Searching among crystals of space group Pmn2_1 that contain nitrogen for a given lattice parameter a

One at a time, candidates from 8 crystals of space group Pmn2_1 that contain nitrogen are calculated with LDA in CP2K, until one shows a lattice parameter a of 3.11 Å within 0.02 Å. Already available for all candidates is the mean atomic mass, listed here:

| candidate | mean atomic mass (u) |
|---|---|
| Ga2NCl | 47.2 |
| ZrTiN | 51.0 |
| AlBN2 | 16.5 |
| Al2NCl | 25.9 |
| AlGaPN | 35.4 |
| ScBN2 | 20.9 |
| Al2PN | 24.7 |
| In2NCl | 69.8 |

Among crystals of space group Pmn2_1 that contain nitrogen, a higher mean atomic mass has mostly gone with a larger lattice parameter a in earlier results, and the search uses this as a guide.

Starting with Ga2NCl, the lattice parameter a comes out at 3.04 Å. The value falls short of the target. Next is ZrTiN, which has a higher mean atomic mass (51.0 u), and it gives 3.12 Å. With this result the target is met, and the search among the crystals is complete.